To find a crystal among 11 crystals of three elements with a volume per atom of 30.5 Å³ to within 0.6 Å³, sequential r2SCAN calculations were carried out in VASP 6.6.1.

For all candidates, the mean atomic mass was available beforehand and is listed below.

```json
[
  {"candidate": "Hg2IF (I4mm)", "mean atomic mass (u)": 136.8},
  {"candidate": "ScAlN2 (Pmn2_1)", "mean atomic mass (u)": 25.0},
  {"candidate": "Ta3NbSe10 (Pmm2)", "mean atomic mass (u)": 101.8},
  {"candidate": "Cd2Cu2N (P4/mmm)", "mean atomic mass (u)": 73.2},
  {"candidate": "SrMg2O3 (Immm)", "mean atomic mass (u)": 30.7},
  {"candidate": "V2WP3 (P-62c)", "mean atomic mass (u)": 63.1},
  {"candidate": "Al2CdS4 (spinel)", "mean atomic mass (u)": 42.1},
  {"candidate": "TaPt2Mo (Pmm2)", "mean atomic mass (u)": 166.8},
  {"candidate": "AlHO2 (Pmn2_1)", "mean atomic mass (u)": 15.0},
  {"candidate": "NiRuGe2 (Pmc2_1)", "mean atomic mass (u)": 76.3},
  {"candidate": "LiGa2Rh (Heusler)", "mean atomic mass (u)": 62.3}
]
```

The selection relied on a trend observed earlier for crystals of three elements: where the mean atomic mass was higher, the volume per atom was mostly larger as well.

The calculation for NiRuGe2, the first candidate, yielded 14.0 Å³.

The result fell short of the target, so a candidate with a higher mean atomic mass was calculated next. For Hg2IF, with 136.8 u, the result was 30.6 Å³.

This crystal was accordingly the one sought, and no further candidates were examined after two runs.